Among 14 crystals of space group P3m1, we look for a density of states near the Fermi level of 0.43 states/eV per atom. Anything within 0.03 states/eV per atom will do. The density of states near the Fermi level comes from rev-vdW-DF2 calculations in Quantum ESPRESSO, done for one candidate after another. The mean atomic mass needs no new calculation. Here are the known values for all candidates.

```
candidate    mean atomic mass (u)
Ga2InSbN2                   67.34
TiPt2Te3Se3                117.53
Hf2TeSeS2                  104.61
InBSbN                      65.35
CdGe2SnTe5                 112.71
AlInB2N4                    27.43
PtWSnSe6                   107.94
Si3Ge2PbC2                  57.59
ReSnTe4                    135.89
Re2TeSe2S                  115.00
TaReTeS3                    98.49
TaInPI                     113.41
CdSiAsF                     58.60
HgBiS2                     118.42
```

We can use a trend seen in crystals of space group P3m1. Those with a higher mean atomic mass mostly have a higher density of states near the Fermi level. We begin with PtWSnSe6. Its calculated density of states near the Fermi level is 0.20 states/eV per atom. With the result below the target, the search moved to ReSnTe4, whose mean atomic mass is higher at 135.89 u, and obtained 0.88 states/eV per atom. A linear estimate from the last two results points to a mean atomic mass near 117.39 u. The closest remaining candidate is TiPt2Te3Se3, with 117.53 u. Its result is 0.46 states/eV per atom. This crystal is the one we were looking for.